## Searching among crystals of space group P3m1 for a target minimum direct gap

This search goes through 12 crystals of space group P3m1 looking for a minimum direct gap of 1.36 eV (tolerance 0.03 eV). Each candidate is calculated on its own, using vdW-DF in SIESTA. All geometries had been relaxed with PBE+D3(BJ) before this step. We already have the mean atomic mass for all candidates, listed here:

```
candidate,mean atomic mass (u)
WMoTe3Se,123.6
Ga2In2Se3S,79.8
Ga4Se3S,68.5
W3MoSe4S4,91.0
LiScS2,29.0
ZrSnSeS3,64.2
Ga3InSe3S,74.1
ScAlO3,24.0
WMoTeSe3,107.4
WMo3Se5S3,80.2
Ga3InTe2Se2,92.1
WMo3Se4S4,76.3
```

In earlier results for crystals of space group P3m1, those with a higher mean atomic mass mostly showed a smaller minimum direct gap. So we lean on the mean atomic mass when choosing.

We started with W3MoSe4S4. Its minimum direct gap comes out at 1.26 eV. That falls short. Trying a lower mean atomic mass with WMo3Se5S3 (80.2 u) gives 1.27 eV. Below target. Next is WMo3Se4S4, with a lower mean atomic mass (76.3 u). Result: 1.05 eV. Not what the rule of thumb predicted: WMo3Se4S4 is further off. Mean atomic mass isn't everything here. On to the next. Since the value is too low, ZrSnSeS3 is calculated next for its lower mean atomic mass of 64.2 u. The result is 1.29 eV. Too low, so we chose LiScS2, with a lower mean atomic mass of 29.0 u. It gives 1.37 eV. This one fits 1.36 eV within the tolerance, so the search ends here after five runs.